# Tuning the change in volume per atom of MgCu3O4 (P-43m) by pressure

The change in volume per atom of MgCu3O4 (P-43m) is to reach -7.74 %, within 0.30 %, by a suitable choice of pressure. Calculations with PBE in Quantum ESPRESSO 7.5 find it. The search is restricted to 4, 8, 12 and 16 GPa, since no other settings can be run.

Run 1, at 8 GPa, gives -5.31 %. Too high. A single run does not tell the direction, so we try 16 GPa as well and get -9.51 %. A linear estimate gives about 12.6 GPa. The nearest setting that can be run is 12 GPa. It gives -7.65 %. The result meets the target -7.74 % within the tolerance, so no further run is needed.

All runs described above appear in the table below, in the sequence in which they were carried out.

| pressure (GPa) | change in volume (%) |
|---|---|
| 8 | -5.31 |
| 16 | -9.51 |
| 12 | -7.65 |